**Tuning the lattice parameter a of VCrSe4 (Imma) by pressure**

Sought: the pressure at which VCrSe4 (Imma) has a lattice parameter a of 6.854 Å, within 0.004 Å. Calculated with MACE-MPA-0 in MACE 0.3.16. The available settings are limited to 0, 0.5, 1 and 2 GPa.

The search starts at 0 GPa, with a result of 6.930 Å. The value so far is too high. Since pressure usually shortens the lattice parameters, the next run uses 1 GPa, which gives 6.886 Å. The last two runs, joined by a straight line, put the target at about 1.73 GPa. The run at 2 GPa, nearest available, gives 6.851 Å. This is within the tolerance. The search is complete after three runs.